We have 9 crystals of space group P3m1 that contain oxygen and want the one whose band gap is 3.783 eV, within 0.100 eV. Each candidate gets its own PBE calculation in SIESTA, one after another.

Each candidate's formation energy is already known from earlier calculations, and the table below lists them:

| candidate | formation energy (eV/atom) |
|---|---|
| GaAuO2 | -0.6697 |
| Zn2GeO3 | -1.2846 |
| ZrHfSiO6 | -2.7666 |
| ZrHfTiO6 | -3.2207 |
| La2YAlO6 | -3.0876 |
| MgHg3O4 | -0.9118 |
| MgCdSn4O6 | -1.1177 |
| La5YO9 | -3.4912 |
| Zn3SnO4 | -1.4132 |

Earlier results for crystals of space group P3m1 that contain oxygen show that a higher formation energy mostly goes with a smaller band gap, and we use that to pick the next candidate.

1. Our first pick is Zn2GeO3. It comes out at 0.636 eV.
2. We're below the target, so we pick La5YO9, whose formation energy of -3.4912 eV/atom is lower. That gives 3.816 eV.

So the search stops here, since this crystal is the one we were after, found after two runs.